The question is which of 10 crystals of space group Pnma that contain oxygen reaches a minimum direct gap of 3.211 eV, to within 0.100 eV. Each candidate is calculated in turn using r2SCAN+rVV10 in the unnamed code. The table below lists the mean nearest-neighbour distance of every candidate, taken from earlier calculations.

| candidate | mean nearest-neighbour distance (Å) |
|---|---|
| AsPO4 | 1.5789 |
| Sr3SiO | 2.6712 |
| SnO | 2.1134 |
| HfO2 | 2.1343 |
| SnSO4 | 1.6052 |
| SnTeO4 | 1.8835 |
| ZnGeO3 | 1.9097 |
| SnSeO4 | 1.7438 |
| CO2 | 1.1609 |
| MoO3 | 1.7552 |

For crystals of space group Pnma that contain oxygen, earlier results show that a larger mean nearest-neighbour distance mostly goes with a smaller minimum direct gap, and the choice of candidates followed this trend.

1. For the first candidate, CO2, the result is 7.344 eV.
2. This is too high, so a crystal with a larger mean nearest-neighbour distance is next: SnO, whose mean nearest-neighbour distance is 2.1134 Å. It gives 2.382 eV.
3. From a straight line through the last two results, the target should lie at a mean nearest-neighbour distance of about 1.9543 Å. ZnGeO3, at 1.9097 Å, is the nearest of those left and gives 2.823 eV.
4. A straight line through the last two results suggests a mean nearest-neighbour distance near 1.7305 Å. Of those remaining, SnSeO4 (1.7438 Å) is closest, and it gives 3.531 eV.
5. A linear estimate from the last two results points to a mean nearest-neighbour distance of about 1.8188 Å. The closest remaining candidate is MoO3, with 1.7552 Å, which gives 3.194 eV.

The search stopped here, since this crystal gives the required value within the tolerance.